My aim was a crystal with a density of states near the Fermi level of 0.93 states/eV per atom, within 0.03 states/eV per atom, chosen from 12 films with (010) faces that contain molybdenum. I calculated each candidate's density of states near the Fermi level in turn with PBE in CP2K. For each candidate, the mean nearest-neighbour distance is known from earlier calculations. Here are the values.

```json
[
  {"candidate": "TiMo(010)", "crystal structure": "Cmmm", "film": "9.3 Å", "mean nearest-neighbour distance (Å)": 2.683},
  {"candidate": "CoMo2S4(010)", "crystal structure": "C2/m", "film": "8.0 Å", "mean nearest-neighbour distance (Å)": 2.284},
  {"candidate": "W3Mo2Si10(010)", "crystal structure": "Fmmm", "film": "7.9 Å", "mean nearest-neighbour distance (Å)": 2.551},
  {"candidate": "WMo2(010)", "crystal structure": "Fmmm", "film": "9.0 Å", "mean nearest-neighbour distance (Å)": 2.679},
  {"candidate": "WMoSi2Ge2(010)", "crystal structure": "Amm2", "film": "7.0 Å", "mean nearest-neighbour distance (Å)": 2.555},
  {"candidate": "NbMo5(010)", "crystal structure": "Cmmm", "film": "8.9 Å", "mean nearest-neighbour distance (Å)": 2.694},
  {"candidate": "WMoO4(010)", "crystal structure": "Cmmm", "film": "10.5 Å", "mean nearest-neighbour distance (Å)": 1.955},
  {"candidate": "TaNb2Mo(010)", "crystal structure": "–", "film": "9 Å, Ta at the surface", "mean nearest-neighbour distance (Å)": 2.778},
  {"candidate": "WMo(010)", "crystal structure": "Cmmm", "film": "4.5 Å", "mean nearest-neighbour distance (Å)": 2.584},
  {"candidate": "MoSiGe(010)", "crystal structure": "Cmmm", "film": "8.1 Å", "mean nearest-neighbour distance (Å)": 2.564},
  {"candidate": "NbMo(010)", "crystal structure": "–", "film": "9 Å, Mo at the surface", "mean nearest-neighbour distance (Å)": 2.730},
  {"candidate": "TiNb2Mo(010)", "crystal structure": "–", "film": "9 Å, Ti at the surface", "mean nearest-neighbour distance (Å)": 2.759}
]
```

Earlier results for films with (010) faces that contain molybdenum show that those with a larger mean nearest-neighbour distance mostly have a higher density of states near the Fermi level, and I used this to guide my choice. I started with W3Mo2Si10(010), which gives 0.55 states/eV per atom. The result is below the target, so I picked TaNb2Mo(010), whose mean nearest-neighbour distance is larger at 2.778 Å. It gives 1.03 states/eV per atom. Drawing a straight line through the last two results, I expect the target near a mean nearest-neighbour distance of 2.731 Å. The closest candidate left is NbMo(010), at 2.730 Å, which gives 0.95 states/eV per atom. This is the crystal I was looking for, and the search ends after three runs.